Selecting from crystals that contain indium a crystal of given transverse speed of sound

Calculations with the unnamed code, using r2SCAN+rVV10, are performed candidate by candidate in order to find which of 12 crystals that contain indium has a transverse speed of sound of 2.5 km/s, within 0.1 km/s.

For each candidate the volume per atom has been computed before, and the results are set out here.

```
candidate                  volume per atom (Å³)
Al3In3Bi3AsP2 (Cm)                        28.88
InBO3 (R-3c)                              10.40
AlInCu2O4 (P-3m1)                         11.64
Sc3InN4 (Pmmm)                            11.63
ScAlIn2O6 (P-6m2)                         11.78
AlInO3 (cubic perovskite)                  9.78
Al3In3Bi3As2P (Cm)                        29.37
YScInN3 (P3m1)                            12.77
GaInAs2 (Amm2)                            25.19
AlInBiAs (R3m)                            29.86
GaInAs2 (P-4m2)                           25.22
In2O3 (R-3)                               13.32
```

The choice is guided by earlier results for crystals that contain indium, in which the transverse speed of sound is mostly lower where the volume per atom is larger.

First in line is AlInCu2O4, with a calculated transverse speed of sound of 3.0 km/s. This is too high, so a crystal with a larger volume per atom is taken next: In2O3, whose volume per atom is 13.32 Å³. It gives 3.1 km/s. With In2O3, the value has moved in the wrong direction, so factors other than the volume per atom must play a part. The search goes on. The next candidate, GaInAs2 (Amm2), has a larger volume per atom, namely 25.19 Å³, since the last result was too high. Its value is 2.6 km/s. This is the crystal that was sought, and the search ends after three runs.